I wanted to find, among 11 crystals of three elements, one with a band gap of 2.102 eV give or take 0.200 eV. Each candidate was calculated in turn with G0W0@r2SCAN in VASP 6.6.1. All geometries had been relaxed with r2SCAN before I ran these calculations. The mean atomic mass is already known for every candidate, as listed below.

| candidate | mean atomic mass (u) |
|---|---|
| Hf3GeO8 (Pmmm) | 61.34 |
| TiSi3O8 (Cmmm) | 21.68 |
| Al4AsP3 (R3m) | 34.47 |
| Li2GeF6 (P321) | 22.28 |
| In3As2P (I-4m2) | 87.55 |
| Si3SnO8 (Cmmm) | 27.58 |
| AlIn2N3 (Imm2) | 49.77 |
| Ga7As3P4 (R3m) | 59.77 |
| Al7As3P4 (R3m) | 38.40 |
| In7As3P4 (R3m) | 82.31 |
| BeCdSe2 (P-4m2) | 69.84 |

I chose the next candidate using a trend from earlier results: for crystals of three elements, a higher mean atomic mass mostly means a smaller band gap.

I started with Si3SnO8, which gives 6.314 eV.

Since the value is too high, the next choice is Ga7As3P4, whose mean atomic mass is higher at 59.77 u. The result is 1.879 eV.

The value is too low, so AlIn2N3 is tried next for its lower mean atomic mass of 49.77 u. It gives 1.503 eV.

That result for AlIn2N3 goes against the trend, so the mean atomic mass alone doesn't decide it. I continued from this point. To bring the value up, Al7As3P4 is chosen for its lower mean atomic mass (38.40 u). Result: 2.038 eV.

So this is the crystal I was looking for.